The task is to find the pressure at which AlInAs2 (P-4m2) has a mean nearest-neighbour distance of 2.46 Å. A result within 0.01 Å counts. We use PET-OMAD-S in UPET. The available settings are 0, 2, 4, 6 and 8 GPa. No values in between can be computed here.

We start at 6 GPa. The result is 2.44 Å. So far the value is too low. Since pressure usually brings the atoms closer together, the search moves to 2 GPa. That run gives 2.49 Å. A linear estimate gives about 4.4 GPa. We pick 4 GPa, the closest available setting. The run gives 2.46 Å. That meets the tolerance. No further runs are needed.